The question was which biaxial strain in the (010) plane brings the volume per atom of Ta3Mo5 (Pmmm) to 15.86 Å³, give or take 0.05 Å³. I answered it with PBEsol runs in VASP. Keep in mind that the settings are limited to -3, -1.5, 0, +1.5 and +3 %.

The first run, at +1.5 %, gave 16.35 Å³. So far the value is too high. Since stretching a crystal usually gives it more volume, the next setting should be 0 %. It gives 16.10 Å³.

From the last two runs, a linear estimate gives roughly -1.4 %. So I ran -1.5 %, the nearest setting. That gave 15.85 Å³. This lies within the tolerance of the target. The search took three runs.

The table below lists every run in order.

```
strain (%)  volume per atom (Å³)
1.5                        16.35
0                          16.10
-1.5                       15.85
```